Step by step: screening crystals of three elements for their effective electron mass

The task is to pick, from 8 crystals of three elements, the one whose effective electron mass is 0.38 mₑ within 0.02 mₑ. We work through the candidates one by one, using PBE+D3 in SIESTA.

Here is the minimum direct gap for each candidate, as found in earlier calculations.

| candidate | minimum direct gap (eV) |
|---|---|
| LiAlO2 (R-3m) | 6.44 |
| LiMgP (half-Heusler) | 2.54 |
| AlGa5As6 (Cm) | 0.45 |
| La2TeS2 (I4/mmm) | 1.13 |
| MgSnO2 (P4mm) | 1.78 |
| ZnGeN2 (Pna2_1) | 1.78 |
| NaAlO2 (R-3m) | 5.00 |
| GaInP2 (Cm) | 0.99 |

Among crystals of three elements, earlier results show that the effective electron mass is mostly larger when the minimum direct gap is larger. This guides our choice of candidate.

First up is ZnGeN2, for which we obtain 0.17 mₑ. Too low. The next candidate should have a larger minimum direct gap, so we take NaAlO2, at 5.00 eV, and get 0.38 mₑ. We are now close enough to the target of 0.38 mₑ, and this crystal is the one we wanted.